### Finding a suitable density among crystals that contain rhodium

This page records a search among 12 crystals that contain rhodium for a density of 9.0 g/cm³ (tolerance 0.4 g/cm³). Each candidate was calculated individually with PET-OMAD-S as implemented in UPET. The mean atomic mass is available for all candidates and is tabulated here.

```
candidate,structure,mean atomic mass (u)
In3Rh,Cu3Au type,112
PtRhMo6,Pm-3,109
RhIrO4,Cmmm,60
TiAl7Rh3W,P312,61
Li2InRh,F-43m,58
Rh3Pb2S2,R-3m,112
Pt3Rh,Cmmm,172
TaRh,P4/mmm,142
RhMo,R-3m,99
V3Rh12Sb,Im-3m,94
Au3Rh,Cu3Au type,173
Ti2Zn3Rh3,Fmmm,75
```

For crystals that contain rhodium, earlier results indicate that the density is mostly higher where the mean atomic mass is higher. The choice of candidates follows this tendency. The first candidate is TaRh, whose density comes out as 15.3 g/cm³. The value lies above the target. Ti2Zn3Rh3, whose mean atomic mass is lower at 75 u, is therefore calculated next and gives 9.0 g/cm³. This is the crystal that was looked for, and the search concludes after two runs.